The question for InAgO2 (R-3m) is at which biaxial strain in the (0001) plane its volume per atom reaches 15.71 Å³, within 0.05 Å³. We answer it with vdW-DF-cx calculations in SIESTA. Keep in mind that the calculations can only be done at 0, +1.5, +3 and +4.5 %.

Our first run is at 0 %. It comes out at 15.06 Å³. So far the result is too low. We know that stretching a crystal usually gives it more volume, so that points to +3 % as the next setting. It gives 15.72 Å³. That result is within the tolerance, which wraps up the search after two runs.